Controlling the in-plane stress of ScSi4Sn3 (Pm-3m) through the biaxial strain in the (001) plane

The aim was to find the biaxial strain in the (001) plane at which the in-plane stress of ScSi4Sn3 (Pm-3m) reached −2.6 GPa within 0.2 GPa. This was determined from PBE calculations in VASP 6.6.1. The grid of settings comprised -1.5, -0.75, +0.75 and +1.5 % only.

The search began at +0.75 %, where the value was 1.1 GPa. The result was too high. It is known that more stretching needs more tensile stress. The search therefore moved to −0.75 %, and this run gave −1.2 GPa.

According to a linear estimate based on the last two runs, the target lay at about −1.66 %. The next run was therefore made at −1.5 %, giving −2.7 GPa. The value was within the tolerance, and the search was complete after three runs.